Tuning the volume per atom of ScGaN2 (R-3m) by strain along [0001] under uniaxial stress

This section determines, by PBE calculations in VASP, the strain along [0001] under uniaxial stress for which the volume per atom of ScGaN2 (R-3m) is 10.703 Å³, within 0.010 Å³. The admissible settings for a run are limited to -1.5, -0.75, 0, +0.75 and +1.5 %.

The search begins at 0 %, where the result is 10.651 Å³. At this stage the result was too low. It is known that stretching a crystal usually gives it more volume. Accordingly, the search moved to +0.75 %, where the calculated value was 10.704 Å³. As this is within the tolerance of the target value, no further runs were made. The search required two runs.